# Volume per atom among crystals that contain tin

The question addressed here is which of 11 crystals that contain tin has a volume per atom of 26.93 Å³, within 0.60 Å³. The volume per atom is calculated for one candidate at a time with PBEsol+SOC in the unnamed plane-wave code. The candidates and their known values of the mean atomic mass are presented in the following table.

```json
[
  {"candidate": "BaSn3 (Cu3Au type)", "mean atomic mass (u)": 123.4},
  {"candidate": "GeSnSe2 (R-3m)", "mean atomic mass (u)": 87.3},
  {"candidate": "AuSn (NiAs type)", "mean atomic mass (u)": 157.8},
  {"candidate": "SnO2 (P4_2/nmc)", "mean atomic mass (u)": 50.2},
  {"candidate": "MgSnSe3 (R-3)", "mean atomic mass (u)": 76.0},
  {"candidate": "KLaSn2O6 (P4/mmm)", "mean atomic mass (u)": 51.1},
  {"candidate": "CaSn3 (Cu3Au type)", "mean atomic mass (u)": 99.1},
  {"candidate": "SnTe (rock salt)", "mean atomic mass (u)": 123.2},
  {"candidate": "YSn3 (Cu3Au type)", "mean atomic mass (u)": 111.3},
  {"candidate": "GeSn (I-4m2)", "mean atomic mass (u)": 95.7},
  {"candidate": "SrSn3 (Cu3Au type)", "mean atomic mass (u)": 110.9}
]
```

Prior results for crystals that contain tin suggest that the volume per atom is mostly larger where the mean atomic mass is higher, and the search makes use of this relation. For CaSn3, the first candidate, the volume per atom is found to be 25.76 Å³. The value lies below the target. The next candidate is therefore SrSn3, with a higher mean atomic mass of 110.9 u, and its calculation yields 27.30 Å³. This crystal is therefore the one sought, and the search concludes.